Target: a band gap of 2.0 eV, within 0.1 eV. Candidates: 12 crystals of space group C2/m that contain bromine. Method: rev-vdW-DF2 in VASP, one candidate per run.

Values of formation energy for each candidate, from earlier calculations, are listed below.

```
candidate   formation energy (eV/atom)
FeNi2Br6                         -0.60
InCuBr4                          -0.82
CuBr2                            -0.53
GaInBr2Cl2                       -1.00
GaAgBr2Cl2                       -0.88
BiBr3                            -0.99
CdSnI2Br2                        -0.93
SiSeBr2                          -0.24
CdNi2Br6                         -0.75
SnPbBr4                          -1.07
MnBr2                            -0.97
FeNiBr4                          -0.61
```

In earlier results for crystals of space group C2/m that contain bromine, formation energy and band gap mostly change in opposite directions. Candidates are chosen accordingly.

Starting with CuBr2, the result is 0.0 eV. Since the value is below the target, SnPbBr4 is chosen next for its lower formation energy of -1.07 eV/atom. It yields 2.0 eV. This is the required crystal. The search is complete after two runs.